At which pressure does the band gap of KAg2PS4 (I-42m) reach 1.08 eV, within 0.01 eV? We answered this with calculations using LDA (VWN) in FLEUR. The crystal structures had been relaxed beforehand with PBEsol. Calculations are available only at 0, 2, 4 and 6 GPa, so the answer is limited to these settings.

Starting at 4 GPa, we obtain 0.90 eV. As the result is too low and the direction is not yet known, a second run at 2 GPa followed, giving 0.98 eV. By a linear estimate from the last two results the target lies near -0.5 GPa, so the next run was at 0 GPa, the closest available, giving 1.08 eV. This lies within the tolerance around the target of 1.08 eV, so the search ends after three runs.